We have 10 films with (11-20) faces and want one whose ionisation energy is 4.690 eV, plus or minus 0.070 eV. One candidate at a time, we calculate it with PBE in VASP. One thing to keep in mind: the structures were relaxed beforehand with a different method, r2SCAN. Each candidate's band gap is already known from earlier calculations, and the table shows them.

```
candidate          crystal structure             film  band gap (eV)
CdZnS2(11-20)                    R3m            9.9 Å          1.904
Si3Ge2Sn(11-20)                 P3m1  4.0 Å, H-capped          2.053
CdHClO(11-20)                 P6_3mc            9.1 Å          2.928
CdSe(11-20)                 wurtzite            8.6 Å          1.576
GeSnTeSe(11-20)                  R3m            6.3 Å          0.622
Al2PN(11-20)                    P3m1            3.5 Å          2.720
ScAlO3(11-20)                    R3c            5.1 Å          3.562
AlGaIn3Sb5(11-20)                R3m            6.8 Å          0.227
InP(11-20)                  wurtzite            8.3 Å          1.498
CaCd2P2(11-20)                 P-3m1            4.3 Å          1.165
```

Earlier results for films with (11-20) faces show that those with a larger band gap mostly have a higher ionisation energy. That gives us a way to choose the next candidate.

First we calculate CdZnS2(11-20). The result is 5.947 eV. The value is above the target, so we move to AlGaIn3Sb5(11-20), with its smaller band gap of 0.227 eV. It gives 4.680 eV. Since the result is within the tolerance of the target value, this is the crystal we wanted.